There are 10 crystals of space group R3m that contain silicon. We need one with a maximum zone-centre phonon frequency without LO shift of 403.9 cm⁻¹ within 9.0 cm⁻¹. Each candidate is run separately with SevenNet-l3i5 in SevenNet.

The table lists the bulk modulus for each candidate, from earlier calculations.

```
candidate   bulk modulus (GPa)
HfTiSiC                    169
HfNbSiC                    171
TaVSiC                     190
SiGe4Sn5                    48
CoCuSi2As2                 133
Co2NiMoSi8                 166
ZrNbSiC                    169
Co2NiIrSi8                 163
NbSi7C8                    197
TiNbSiC                    157
```

For crystals of space group R3m that contain silicon, earlier results show a trend: those with a higher bulk modulus mostly have a higher maximum zone-centre phonon frequency without LO shift. The search uses this. The first run is on NbSi7C8. It gives 861.5 cm⁻¹. Above target. Next candidate: SiGe4Sn5, whose bulk modulus is lower at 48 GPa. Result: 296.8 cm⁻¹. The result is below target. We move to a higher bulk modulus and pick CoCuSi2As2 (133 GPa). Result: 376.4 cm⁻¹. A linear estimate puts the target at about 162 GPa in bulk modulus. The nearest candidate left is Co2NiIrSi8, with 163 GPa. Result: 405.2 cm⁻¹. This crystal fits the target 403.9 cm⁻¹. The search ends here, after four runs.